# Finding the pressure that gives CsLaMoO5 (P4/nmm) a target lattice parameter a

Find the pressure for which the lattice parameter a of CsLaMoO5 (P4/nmm) is 5.8766 Å, to within 0.0090 Å. The lattice parameter a comes from PET-MAD-S 1.6 calculations in UPET. The available settings are 0, 3, 6 and 9 GPa. There are no runs at any other setting.

We start at 0 GPa. That gives 5.9416 Å. The value so far is too high. Since pressure usually shortens the lattice parameters, the next setting to try is 6 GPa, on the side that this points to. It gives 5.8162 Å. On a straight line through the last two results, the target sits at about 3.1 GPa. At 3 GPa, the nearest setting, we get 5.8729 Å. This lies within the tolerance of the target, and the search is done.